Screening crystals of three elements for a target band gap

Using CP2K 2026.2 with LDA, we screen 10 crystals of three elements one by one for a band gap of 1.39 eV within 0.07 eV.

For guidance, the mean atomic mass of each candidate is listed:

```
candidate	structure	mean atomic mass (u)
Sc4N3F3	C2	28
YGaTl	P-62m	121
Cd2SeS	P4/mmm	84
Mg3GeO4	Cm	26
CrCoSb4	Fdd2	100
MnFeTe2	P-4m2	91
Ga3AsN2	Cmc2_1	52
Si7Ge4Pb	Cm	58
Zn2TeS	P3m1	73
Na8Se3O	Pm-3m	36
```

For crystals of three elements, earlier results link a higher mean atomic mass mostly to a smaller band gap. This guides the selection. First, Si7Ge4Pb is calculated: 0.00 eV. Too low. A lower mean atomic mass is needed, so Mg3GeO4 (mean atomic mass 26 u) is calculated, giving 2.03 eV. Joining the last two results by a straight line gives a mean atomic mass of about 36 u for the target. Na8Se3O, with 36 u, is nearest and gives 1.56 eV. The result exceeds the target. Next is Ga3AsN2, with a higher mean atomic mass of 52 u, which yields 1.36 eV. With this result, the crystal matching 1.39 eV is found.